## Which of the crystals that contain aluminium has the wanted minimum direct gap?

We search 12 crystals that contain aluminium for a minimum direct gap of 2.05 eV, within 0.08 eV, using RPBE calculations in VASP, one candidate after another. Structures were not relaxed with the method used here but earlier, with PBEsol.

Each candidate's mean atomic mass is given below. It does not need to be calculated:

<table>
<tr><th>candidate</th><th>structure</th><th>mean atomic mass (u)</th></tr>
<tr><td>ScAlN2</td><td>R-3m</td><td>25.0</td></tr>
<tr><td>AlAs</td><td>zinc blende</td><td>51.0</td></tr>
<tr><td>GaAlN2</td><td>P3m1</td><td>31.2</td></tr>
<tr><td>Al2O3</td><td>R3m</td><td>20.4</td></tr>
<tr><td>AlCuO2</td><td>P6_3/mmc</td><td>30.6</td></tr>
<tr><td>Al6Sb3AsP2</td><td>Pmm2</td><td>55.3</td></tr>
<tr><td>ScAlGaN3</td><td>Imm2</td><td>30.6</td></tr>
<tr><td>Al3Ga2Sb5</td><td>C2</td><td>82.9</td></tr>
<tr><td>Sc5AlN6</td><td>C2/m</td><td>28.0</td></tr>
<tr><td>AlSb</td><td>zinc blende</td><td>74.4</td></tr>
<tr><td>YAlN2</td><td>P3m1</td><td>36.0</td></tr>
<tr><td>Al4Ga4As5P3</td><td>Pm</td><td>53.4</td></tr>
</table>

In earlier results for crystals that contain aluminium, crystals with a higher mean atomic mass mostly show a smaller minimum direct gap. That is the rule used here to select candidates. We start with Al4Ga4As5P3. Its minimum direct gap comes out as 1.18 eV. With the value below the target, YAlN2 is chosen for its lower mean atomic mass of 36.0 u. It yields 2.66 eV. Too high. A higher mean atomic mass is needed, so AlAs (51.0 u) is next, giving 2.09 eV. This crystal matches the target of 2.05 eV within the tolerance, so it is the one we were looking for.